A target change in volume per atom among indium-doped crystals that contain germanium

The target is a change in volume per atom of 1.9 %, within 0.1 %. The candidates are 11 indium-doped crystals that contain germanium. Each is calculated in turn with r2SCAN in VASP. The distance to the site's neighbours of every candidate is known from earlier calculations. It is shown below.

| candidate | crystal structure | defect | mean distance to neighbours (Å) |
|---|---|---|---|
| ZnGeN2 | R-3m | In-doped, cell of 28 atoms | 2.256 |
| SiGe | P6_3mc | In-doped, cell of 32 atoms | 2.534 |
| Ru4Si3Ge | R3 | In-doped, cell of 32 atoms | 2.797 |
| SiGe3C4 | P-43m | In-doped, cell of 32 atoms | 2.165 |
| GeSnO4 | I-4m2 | In-doped, cell of 30 atoms | 2.125 |
| GeSb2Te4 | R-3m | In-doped, cell of 28 atoms | 3.017 |
| ZrHfGe2O8 | I-4 | In-doped, cell of 24 atoms | 2.034 |
| Si7Ge9 | P3m1 | In-doped, cell of 48 atoms | 2.556 |
| ZnCu2GeS4 | Pmn2_1 | In-doped, cell of 32 atoms | 2.449 |
| Hf2SiGeO8 | I-4 | In-doped, cell of 24 atoms | 2.271 |
| SiGe2C3 | Cm | In-doped, cell of 36 atoms | 2.212 |

Among indium-doped crystals that contain germanium, a larger distance to the site's neighbours mostly goes with a smaller change in volume per atom. Earlier results show this. We use it to pick the next candidate. The search begins with In-doped Si7Ge9. It gives 0.8 %. The result lies below the target. So we move to a smaller distance to the site's neighbours. In-doped ZnGeN2, with 2.256 Å, gives 3.5 %. A straight line through the last two results puts the target at a distance to the site's neighbours of about 2.434 Å. Among those left, In-doped ZnCu2GeS4 comes nearest, at 2.449 Å. It gives 1.7 %. The value falls short of the target. We pick a smaller distance to the site's neighbours. In-doped Hf2SiGeO8 has 2.271 Å and yields 1.9 %. This crystal is the one we were looking for. The search ends.